## Mg2AsI (P3m1): adjusting biaxial strain in the (10-10) plane to reach a set volume per atom

Task: find the biaxial strain in the (10-10) plane at which the volume per atom of Mg2AsI (P3m1) reaches 26.193 Å³, within 0.060 Å³. Calculations with PBEsol in GPAW answer this. The available settings are -2.25, -1.5, -0.75 and 0 %, and nothing in between can be run.

The first run, at 0 %, gives 26.360 Å³. So far the result is too high, and stretching a crystal usually gives it more volume. That points to −1.5 %, which gives 25.794 Å³.

From the last two runs, a linear estimate gives roughly −0.44 %. −0.75 % is the nearest setting on offer, and it yields 26.076 Å³. With −0.75 % and 0 % adjacent and the target of 26.193 Å³ between their results, the search can go no further. Each misses the tolerance. The closer one is −0.75 %, giving 26.076 Å³. A line through both results meets the target at about −0.44 %.